## Screening of crystals of space group I4mm for a target value of shear modulus

This search concerns 9 crystals of space group I4mm, of which one with a shear modulus within 2 GPa of 15 GPa is to be found. Each candidate is evaluated separately in SevenNet with SevenNet-0. The volume per atom of each candidate is known from earlier calculations and is listed below.

```
candidate      volume per atom (Å³)
BaAl2AuGe                      23.0
La4Sn3PbO4                     24.0
Al6Co2Pt2RhRu                  13.3
HfTa2Nb2N5                     11.1
CuRh2Mo2                       14.6
AlGaInN3                       11.3
ErMn2AlAs                      16.5
GdMn2AlAs                      16.8
Ta2V2Si4As3P                   15.2
```

Earlier results for crystals of space group I4mm show that those with a larger volume per atom mostly have a lower shear modulus. This is used to guide the choice of candidates.

Al6Co2Pt2RhRu was calculated first and yielded 43 GPa.

As the last result is too high, GdMn2AlAs, with a larger volume per atom (16.8 Å³), was calculated next and gave 24 GPa.

Since the value was above the target, BaAl2AuGe was tried next, with a larger volume per atom of 23.0 Å³. The result was 16 GPa.

The target of 15 GPa is thereby met within the tolerance, and this crystal is identified as the one sought.